### Target band gap among crystals that contain rubidium

This page records a search among 14 crystals that contain rubidium for a band gap of 4.486 eV, with a tolerance of 0.200 eV. Each candidate is calculated in turn with LDA in SIESTA 5.4.2.

Earlier calculations provide the volume per atom for every candidate, shown here.

```
candidate      structure  volume per atom (Å³)
RbYF4               R-3m                  15.8
CsRbW4N12          F-43m                  16.2
CsRbW4S12          F-43m                  25.9
RbNbO3              Amm2                  12.9
Rb3Ge3I6Br2Cl         Cm                  34.9
RbLiSe            P4/nmm                  24.5
RbMnTe2            I-4m2                  31.4
RbAlC2O6             R-3                  11.6
Rb2TeBr5Cl          I4mm                  30.7
Rb2NbVO6           Fm-3m                  11.9
RbY2AgF8          P2_1/m                  14.7
Rb2TeBr3Cl3         Fmm2                  29.2
RbHf2AlO6         P4/mmm                  13.8
RbHg2AsSe          I-4m2                  32.1
```

Earlier results for crystals that contain rubidium show that those with a larger volume per atom mostly have a smaller band gap, which guides the choice.

For CsRbW4S12, the first candidate, the calculated band gap is 0.000 eV.

Too low, then, so we look for a smaller volume per atom and pick RbAlC2O6 (11.6 Å³). The result is 4.494 eV.

This is the crystal in question, found after two runs.